For Tl3Br2Cl (P-6m2), where does the strain normal to the plane hit -1.087 %, to within 0.200 %, as we vary the biaxial strain in the (0001) plane? We find out with PET-MAD-S 1.6 in UPET 0.3.1. What we have to work with is a fixed set of settings, namely -2.4, -1.2, +1.2 and +2.4 %.

Beginning at -1.2 %, the result is 1.110 %.

What we have so far is too high. Physics helps here: a crystal that is stretched in a plane usually gets thinner across it. Following that, the next setting is +2.4 %, and it gives -2.177 %.

The linear estimate from the last two runs is about +1.2 %. We take +1.2 %, as close as we can get, which gives -1.085 %.

This lands close enough to -1.087 %, so we are done after three runs.

To keep track of everything, the table below collects every run described above, in the order it was made.

| strain (%) | normal strain (%) |
|---|---|
| -1.2 | 1.110 |
| 2.4 | -2.177 |
| 1.2 | -1.085 |